Our goal here: a density of 6.08 g/cm³ for ZrGeO4 (P-4m2), within 0.02 g/cm³, by choosing the right pressure. All runs are done with PBEsol in VASP. The available settings are 0, 3, 6 and 12 GPa. Nothing in between can be computed.

The first run, at 0 GPa, gives 5.98 g/cm³. We know that pressure raises the density. With the current value too low, that points towards 6 GPa, and the run there gives 6.18 g/cm³. From the last two runs, a linear estimate puts the target at roughly 3.0 GPa. We run at 3 GPa, as close as we can get, and obtain 6.08 g/cm³. That is close enough to 6.08 g/cm³, and the search ends after three runs.